## Finding the biaxial strain in the (100) plane that gives SiBr4 (P2_1/c) a set effective hole mass

Find, with rev-vdW-DF2 in VASP 6.6.1, the biaxial strain in the (100) plane that gives SiBr4 (P2_1/c) an effective hole mass of 2.45 mₑ within 0.02 mₑ. The available settings are 0, +0.5, +1 and +1.5 %, and no others.

A first run at 0 % yields 2.67 mₑ. Since the first run, at an end setting, already gave a value that is too high, only one side is left. Next: +1 %, giving 2.30 mₑ. The last two runs, joined by a straight line, point to about +0.59 %. At +0.5 %, the closest available, the result is 2.46 mₑ. The target of 2.45 mₑ is met within the tolerance, and the search stops here.